For P2TeO8 (Pnnm), the biaxial strain in the (001) plane that gives a volume per atom of 13.2 Å³, within 0.1 Å³, is sought with PBE calculations in VASP 6.6.1. The search is limited to runs at 0, +1.5, +3 and +4.5 %.

The search starts at 0 % and gets 12.9 Å³. So far the result is too low, and stretching a crystal usually gives it more volume. The search therefore moves to +1.5 %: 13.2 Å³. That meets the target of 13.2 Å³ within tolerance. The search stops here, after two runs.